The strain along [1-100] under uniaxial stress is sought at which WMoSeS3 (P3m1) has a minimum direct gap of 1.486 eV, with a tolerance of 0.010 eV. Calculations with PBE+D3(BJ) in VASP decide the question. Runs can be performed at -3, -1.5, 0, +1.5 and +3 %, and at no other setting.

The first run, at 0 %, gives 1.424 eV.

The value is below the target. To find which way the setting must move, a second run is made at -1.5 %, which gives 1.492 eV. The deviation from 1.486 eV is within the tolerance. The search is complete after two runs.